**Screening point defects in crystals that contain oxygen for a chosen value of change in volume per atom**

The task is to find which of 13 point defects in crystals that contain oxygen has a change in volume per atom of 0.9 %, within 0.2 %. The change in volume per atom is calculated for one candidate at a time, with HISS in the unnamed code. The following table gives the distance to the site's neighbours of every candidate, as found in earlier calculations.

```
candidate	crystal structure	defect	mean distance to neighbours (Å)
In2O3	R-3c	3.57% Li	2.1719
MgAl2O4	Cmcm	As-doped, cell of 70 atoms	2.0815
Sr2Cu3O5	Cmmm	S-doped, cell of 40 atoms	2.1062
Ca2CuO3	Immm	Li-doped, cell of 30 atoms	1.9660
YTaO4	C2/c	25% Mo	1.8581
LaNbO4	I4_1/a	Hf-doped, cell of 48 atoms	1.9704
Ba2CuO2F	R-3m	Mg-doped, cell of 42 atoms	1.8648
ZrO2	P2_1/c	25% Ru	2.1421
CaTiGeO5	C2/c	Cl-doped, cell of 32 atoms	2.1562
Li2O	Pnma	12.5% P	2.4559
ZnGeO3	Pnma	P-doped, cell of 40 atoms	2.2728
Ti2O	CdI2 type	F-doped, cell of 27 atoms	2.2132
AlAgO2	Pna2_1	Zn-doped, cell of 32 atoms	1.9462
```

Within point defects in crystals that contain oxygen, those with a larger distance to the site's neighbours have in earlier results mostly shown a larger change in volume per atom, so the distance to the site's neighbours serves as a guide when choosing among the candidates.

For the first candidate, P-doped ZnGeO3, the calculation gives 4.6 %. The value is too high. A smaller distance to the site's neighbours should help, so we take In2O3 with 3.57% Li, whose distance to the site's neighbours is 2.1719 Å, and obtain 0.0 %. A linear estimate based on the last two results gives a distance to the site's neighbours of about 2.1916 Å, and F-doped Ti2O, with 2.2132 Å, is closest among the remaining candidates. Its result is 0.9 %. This crystal satisfies the target of 0.9 %, which ends the search.